The question is which of 10 crystals of space group C2/m has a transverse speed of sound of 2.34 km/s, within 0.05 km/s. The transverse speed of sound is calculated for one candidate at a time with SevenNet-0 in SevenNet. The mean nearest-neighbour distance of each candidate is known from earlier calculations and is listed in the following table.

| candidate | mean nearest-neighbour distance (Å) |
|---|---|
| La2YCu3O6 | 1.961 |
| Na2ZnSnO4 | 2.194 |
| Co3Pd2 | 2.517 |
| Zn4Te2SeS | 2.699 |
| Sr4GeSnO8 | 2.114 |
| ZrHf5N6 | 2.254 |
| Sc2AlCu3O6 | 1.905 |
| Cu2PtRh | 2.650 |
| HfWO5 | 1.920 |
| Mn2NiIr | 2.478 |

For crystals of space group C2/m, previous calculations indicate that the transverse speed of sound is mostly lower where the mean nearest-neighbour distance is larger. The candidates are selected on this basis. Starting with ZrHf5N6, one obtains 2.72 km/s. The value lies above the target. Choosing a larger mean nearest-neighbour distance, the next candidate is Mn2NiIr at 2.478 Å, giving 2.35 km/s. This crystal is therefore the one sought, and the search ends.